Using rSCAN in GPAW 26.7.0, we calculate the minimum direct gap of 8 crystals of space group P-4m2 one by one until we find a minimum direct gap of 1.0 eV within 0.1 eV. Before the calculations, all structures were relaxed with a different method, PBE.

As a guide we use the mean atomic mass, known for all candidates and listed below.

```
candidate  mean atomic mass (u)
Al2AsP                       40
GaAlSb2                      85
Ga2AsP                       61
HfSnO4                       60
ZrHfO4                       56
ZrGeO4                       38
In2AsP                       84
Al2SbAs                      63
```

For crystals of space group P-4m2, earlier results suggest a simple rule: a higher mean atomic mass usually means a smaller minimum direct gap. We let this rule steer the search.

The first calculation, for GaAlSb2, gives 0.7 eV. With the value too low, the next choice is In2AsP, which has a lower mean atomic mass of 84 u and gives 0.3 eV. The value for In2AsP departs from the target, contrary to the guide. The mean atomic mass is evidently not the only thing that matters, so we keep searching. With the value too low, the next choice is Al2SbAs, which has a lower mean atomic mass of 63 u and gives 1.0 eV. This is the crystal that meets the target of 1.0 eV, so the search is complete.